## Locating the biaxial strain in the (001) plane at which TaMo3CN (Cm) reaches a target volume per atom

This section describes a search: at which biaxial strain in the (001) plane does the volume per atom of TaMo3CN (Cm) come to 12.594 Å³, within 0.010 Å³? The calculations were done with r2SCAN, using VASP. Only the settings 0, +0.75, +1.5 and +2.25 % can be computed, and the search is restricted to these values.

The search begins at +0.75 %, with a result of 12.678 Å³. The result so far is too high, and stretching a crystal usually gives it more volume. On that basis the search continues with 0 %, which returns 12.589 Å³. Since this is within the tolerance, we stop here.